The question addressed here is which of 11 crystals of four elements reaches a maximum zone-centre phonon frequency without LO shift of 648.41 cm⁻¹, with a tolerance of 30.00 cm⁻¹. It is answered by calculating the maximum zone-centre phonon frequency without LO shift with PET-MAD-S 1.6 in UPET 0.3.1, candidate by candidate.

For all candidates, the mean atomic mass is available in advance, as shown below.

```
candidate    structure  mean atomic mass (u)
Sr2Ag2BiAs       P-6m2                112.48
Na8Al3InPb4      P-6m2                 75.53
Cs2InCuI6        Fm-3m                120.56
Si3Ge2PbC2          Cm                 57.59
Pd3PtSi2Ge2         Pm                 89.47
Sc2AlGaSb4      P4/mmm                 84.21
AlGaBP3           Imm2                 33.41
AlGa2BN4            Cm                 29.16
LaCuNCl            R3m                 62.98
AlAuMo2O8           P2                 45.32
ZrAg2WO6           R-3                 58.68
```

The search is guided by earlier results for crystals of four elements: in these, a higher mean atomic mass is mostly accompanied by a lower maximum zone-centre phonon frequency without LO shift.

Si3Ge2PbC2 is taken as the starting candidate, and its maximum zone-centre phonon frequency without LO shift is found to be 887.93 cm⁻¹.

With the value too high, Sc2AlGaSb4 is chosen next for its higher mean atomic mass of 84.21 u. The calculation returns 219.63 cm⁻¹.

A linear estimate from the two most recent results places the target near a mean atomic mass of 67.13 u. The closest remaining candidate is LaCuNCl (62.98 u), which yields 671.74 cm⁻¹.

The deviation from the target is within the tolerance, which identifies this crystal as the one sought.